Screening crystals of space group P4/mmm for a target maximum zone-centre phonon frequency without LO shift

Among 12 crystals of space group P4/mmm, the aim is to find a crystal with a maximum zone-centre phonon frequency without LO shift of 185 cm⁻¹, within 10 cm⁻¹. Each candidate is calculated in turn, using PBEsol in GPAW 26.7.0.

Each candidate's mean nearest-neighbour distance has been calculated before, and the table below summarizes these results.

| candidate | mean nearest-neighbour distance (Å) |
|---|---|
| Ti2RuMo | 2.66 |
| SrCaF4 | 2.40 |
| Al3Co2Ir | 2.49 |
| Ga2NiPt | 2.56 |
| Nb2RuMo | 2.74 |
| AgRu3 | 2.64 |
| Tl2SnPbI6 | 3.30 |
| Mg2ZrHfO6 | 2.20 |
| RbSr3AsSe2 | 3.06 |
| Ga2CuPt | 2.65 |
| TiTaW2Mo4 | 2.72 |
| K2PtF4 | 2.20 |

Since, among crystals of space group P4/mmm, the maximum zone-centre phonon frequency without LO shift has mostly been lower where the mean nearest-neighbour distance is larger, the workflow takes this into account when choosing the next candidate.

Beginning with Nb2RuMo, the workflow obtains a maximum zone-centre phonon frequency without LO shift of 262 cm⁻¹. Since the result lies above the target, a crystal with a larger mean nearest-neighbour distance is taken next: RbSr3AsSe2, at 3.06 Å, which gives 186 cm⁻¹. This crystal is therefore the one the search was looking for, and the search ends after two runs.